### A target band gap among crystals that contain aluminium

We search 10 crystals that contain aluminium for a band gap of 0.314 eV, with a tolerance of 0.050 eV. Candidates are calculated one by one using PBEsol in the unnamed plane-wave code.

Previous calculations provide the mean nearest-neighbour distance of each candidate. The table lists them.

| candidate | mean nearest-neighbour distance (Å) |
|---|---|
| Zn3AlInO6 (R3m) | 1.950 |
| AlCu2Ru (P-3m1) | 2.575 |
| AlCu2Ag (P-3m1) | 2.583 |
| AlGaIn2S6 (P-6m2) | 2.429 |
| HfAlCN (P3m1) | 2.137 |
| AlGa7Sb8 (P-4m2) | 2.648 |
| AlGa2In3Sb4P2 (C2) | 2.572 |
| LaAl2As2 (P-3m1) | 2.622 |
| Al2PtW (P4/mmm) | 2.660 |
| MgAl2O4 (spinel) | 1.926 |

Earlier results for crystals that contain aluminium suggest a rule. Those with a larger mean nearest-neighbour distance mostly show a smaller band gap, and this steers the choice.

The search begins with LaAl2As2, which gives 0.000 eV. The value is too low. AlGa2In3Sb4P2, with a smaller mean nearest-neighbour distance of 2.572 Å, comes next and gives 0.000 eV. We need a higher value and therefore a smaller mean nearest-neighbour distance. The next candidate, AlGaIn2S6 (2.429 Å), yields 0.339 eV. This crystal meets the target of 0.314 eV, and the search stops here.